Which pressure gives GeSnO2 (Cmc2_1) a lattice parameter a of 4.635 Å, within 0.006 Å, is the question here, and calculations with rev-vdW-DF2 in VASP 6.6.1 settle it. Only the settings 0, 1, 2 and 4 GPa enter the calculations, so the answer must come from among them.

The search starts at 0 GPa, where the result is 4.704 Å. The search now has a value that is too high. Because pressure usually shortens the lattice parameters, it turns to 2 GPa, and this run produces 4.632 Å. With this result inside the tolerance, the search concludes. Interpolating between the runs, we expect exactly 4.635 Å at about 1.92 GPa.